We search 12 crystals of space group R3 for a band gap of 1.712 eV, within 0.100 eV, calculating one candidate at a time with r2SCAN in GPAW 26.7.0. The structures used here had first been relaxed with PBEsol.

The table below gives the known mean atomic mass of every candidate.

```
candidate   mean atomic mass (u)
LuAl2GaO6                     39
NaHgAs3O6                     49
Li2BiSbO6                     44
TaCr3Si4                      56
LiHgAs3O6                     48
Pt4As7N                      110
ScTiRuBiO6                    50
KHgAs3O6                      51
Li2TaSbS6                     51
BaHfFe2O6                     52
AlInO3                        38
AlIn3O6                       47
```

The choice of candidate follows a pattern seen earlier for crystals of space group R3. Where the mean atomic mass is higher, the band gap is mostly smaller.

First comes KHgAs3O6, whose band gap is 1.998 eV.

The last value is too high. A higher mean atomic mass points to TaCr3Si4, at 56 u, which gives 0.000 eV.

A straight line through the last two results puts the target at a mean atomic mass of about 52 u. Of the remaining candidates, BaHfFe2O6 comes nearest, with 52 u, and it gives 1.742 eV.

With a value this close to the target of 1.712 eV, this crystal is the answer, found after three runs.